Band gap across films that contain zinc: finding a crystal with a set value

Problem: which of 13 films that contain zinc has a band gap of 1.1 eV, within 0.1 eV? The band gap is calculated for one candidate at a time with PBEsol in VASP 6.6.1. Earlier calculations give the following values of mean nearest-neighbour distance for the candidates.

| candidate | crystal structure | film | mean nearest-neighbour distance (Å) |
|---|---|---|---|
| MgZn2S3(11-20) | P3m1 | 7.7 Å | 2.2907 |
| ZnCdHgTe3(11-20) | P3m1 | 9.0 Å | 2.6840 |
| Mg4ZnO5(110) | I4/m | 18.9 Å | 2.0556 |
| ZnCoTe2(10-10) | P-3m1 | 10.9 Å | 2.5793 |
| MgZnHgS3(11-20) | P3m1 | 6.0 Å | 2.3534 |
| Sc2Zn3Cd3(0001) | – | 10 Å, Zn at the surface | 2.8097 |
| Zn4CdSe4S(100) | Imm2 | 8.0 Å | 2.3727 |
| ZnAg3(0001) | P6_3/mmc | 11.6 Å | 2.8020 |
| ZnCdO2(11-20) | P3m1 | 10.1 Å | 1.9869 |
| ZnSiO3(100) | C2/m | 11.8 Å | 1.8124 |
| ZnGa2TeS3(101) | – | 9 Å, Te at the surface | 2.2970 |
| ZnTe(11-20) | wurtzite | 10.7 Å | 2.5888 |
| Zn3Sn3Sb4As2(001) | – | 14 Å, As at the surface | 2.7865 |

To guide the choice, we use a trend from earlier results for films that contain zinc: those with a larger mean nearest-neighbour distance mostly have a smaller band gap. A first calculation on MgZn2S3(11-20) returns 2.7 eV. Too high, then. Next is Sc2Zn3Cd3(0001), whose mean nearest-neighbour distance of 2.8097 Å is larger, and it yields 0.0 eV. A straight line through the last two results puts the target at a mean nearest-neighbour distance of about 2.5983 Å. Of the remaining candidates, ZnTe(11-20) (2.5888 Å) comes nearest and gives 2.0 eV. By a straight line through the two latest results, the target lies near a mean nearest-neighbour distance of 2.6882 Å. Trying ZnCdHgTe3(11-20) (2.6840 Å) gives 1.2 eV. That result matches the target of 1.1 eV, and the search stops after four runs.